Task: find the pressure at which BaO (rock salt) has a lattice parameter a of 5.443 Å ± 0.008 Å, using PBEsol in VASP 6.6.1. You can run the calculation at 0, 2, 4 and 8 GPa, but at no other setting.

We start at 0 GPa and obtain 5.489 Å. The value so far is too high. Since pressure usually shortens the lattice parameters, the next setting is 4 GPa, which gives 5.406 Å. A straight line through the last two runs reaches the target near 2.2 GPa. The nearest available setting is 2 GPa, which gives 5.445 Å. That meets the target 5.443 Å within the tolerance. Search complete after three runs.